For CaGa4O7 (C2/c), what biaxial strain in the (001) plane gives a strain normal to the plane of -1.3 % within 0.2 %? Calculations with PET-OMAD-S+D3(BJ), done in UPET 0.3.1, will tell us. Only a fixed set of settings is available for the runs, namely -2, -1, +1 and +2 %.

Our first calculation is at +1 %. The result is -0.8 %. The result so far is too high. Since a crystal that is stretched in a plane usually gets thinner across it, the next setting should lie on the side that corrects this, so we ran +2 %, which gave -1.7 %. Here the search stops without success. Settings +1 % and +2 % sit next to each other, and their results fall on either side of -1.3 %, but neither is close enough. The nearer one is +2 %, which gave -1.7 %. Drawing a straight line between the two results puts the target at roughly +1.6 %.